Screening crystals of space group P3m1 by minimum direct gap

Calculations with PBEsol in CP2K are used, one candidate at a time, to find which of 14 crystals of space group P3m1 reaches a minimum direct gap of 0.82 eV, allowing 0.10 eV. The geometries are taken from an earlier relaxation carried out with r2SCAN.

The mean atomic mass of every candidate is already known and is listed below.

```
candidate  mean atomic mass (u)
ZrSi3O8                    25.3
ZrHfSnO6                   53.8
Si3SnO8                    27.6
HgPb3S4                   118.8
AlGa4InN6                  42.1
ZrHfGeO6                   48.7
Zn8Se3S5                   57.5
ZrZnN2                     46.2
HfSi3O8                    32.6
ZrHfSiO6                   43.8
Si7GeC8                    22.8
ZrHfTiO6                   46.0
TiSiC2                     25.0
TiCdN2                     47.1
```

Earlier results for crystals of space group P3m1 show that those with a higher mean atomic mass mostly have a smaller minimum direct gap, and this guides the choice of candidates.

The first candidate is ZrHfSiO6, with a calculated minimum direct gap of 2.43 eV.

The value is too high, which points to a higher mean atomic mass. The next choice, Zn8Se3S5 at 57.5 u, yields 1.26 eV.

Since the result lies above the target, the next candidate should have a higher mean atomic mass. The crystal HgPb3S4, with 118.8 u, gives 0.81 eV.

The value is close enough to the target of 0.82 eV, so the search ends with this crystal.